**Finding the strain along [100] under uniaxial stress that gives Co4Pd (Cmcm) a chosen mean nearest-neighbour distance**

The task is to find the strain along [100] under uniaxial stress at which the mean nearest-neighbour distance of Co4Pd (Cmcm) reaches 2.4461 Å, within 0.0060 Å. We answer this with MEAM calculations in LAMMPS. Calculations are available only at the following settings: -3, -1.5, 0, +1.5 and +3 %.

Our first setting is 0 %. The result is 2.4773 Å. The next run uses −3 %. It was chosen because the value so far is too high and because stretching a crystal usually moves its atoms apart. The result is 2.4038 Å. Fitting a straight line to the last two runs places the target at about −1.3 %. We take −1.5 %, the nearest available setting, which yields 2.4427 Å. The result is within the tolerance, which ends the search.

For reference, all of the runs are collected here in the order they were carried out.

| strain (%) | mean nearest-neighbour distance (Å) |
|---|---|
| 0 | 2.4773 |
| −3 | 2.4038 |
| −1.5 | 2.4427 |